The task is to find the biaxial strain in its plane at which HfTeS (single layer) has a band gap of 0.749 eV, to within 0.010 eV. Calculations with HSE06@PBE, run in GPAW 26.7.0, are used for this. The structures used here come from an earlier relaxation with PBE. Only the settings 0, +0.75, +1.5 and +2.25 % can be computed.

A first calculation at 0 % gives 0.657 eV. Since the first run sat at the end of the available range and fell short of the target, the remaining candidates all lie on one side. +1.5 % is taken next and yields 0.837 eV. A straight line through the last two runs reaches the target at about +0.77 %. The nearest available setting is +0.75 %, which gives 0.750 eV. This is within the tolerance, so the search ends.

In order of execution, the runs described above are as follows.

| strain (%) | band gap (eV) |
|---|---|
| 0 | 0.657 |
| 1.5 | 0.837 |
| 0.75 | 0.750 |